A crystal with the wanted maximum zone-centre phonon frequency without LO shift among crystals of space group R-3m

Using UPET with PET-OMat-S, candidates among 9 crystals of space group R-3m are calculated one by one until one has a maximum zone-centre phonon frequency without LO shift of 307.40 cm⁻¹, within 20.00 cm⁻¹. Earlier calculations give the volume per atom of each candidate:

\begin{tabular}{lr}
\hline
candidate & volume per atom (Å³) \\
\hline
Ta3W2C5 & 10.93 \\
Ta2Nb3 & 18.29 \\
HfCr4C5 & 9.25 \\
KAsS2 & 23.52 \\
Zr2FeNi3 & 14.09 \\
Li2NiAg4Pt & 15.51 \\
Ca10As5Br4Cl & 28.60 \\
W3Mo4 & 16.42 \\
CoNiMo2Si2 & 14.66 \\
\hline
\end{tabular}

Guide for the choice: in earlier results for crystals of space group R-3m, a larger volume per atom mostly comes with a lower maximum zone-centre phonon frequency without LO shift. For Ta3W2C5, taken first, the maximum zone-centre phonon frequency without LO shift is 657.41 cm⁻¹. Since the value is too high, a crystal with a larger volume per atom is chosen next. This is KAsS2, with 23.52 Å³, and it gives 269.48 cm⁻¹. The result lies below the target. The next candidate therefore has a smaller volume per atom: Ta2Nb3, at 18.29 Å³, which gives 184.84 cm⁻¹. Contrary to the guide, Ta2Nb3 gives a result further from the target. The search goes on with the volume per atom as a rough pointer only. To bring the value up, Zr2FeNi3 is chosen (volume per atom 14.09 Å³, smaller). Result: 317.95 cm⁻¹. It meets the target of 307.40 cm⁻¹. This is the crystal sought.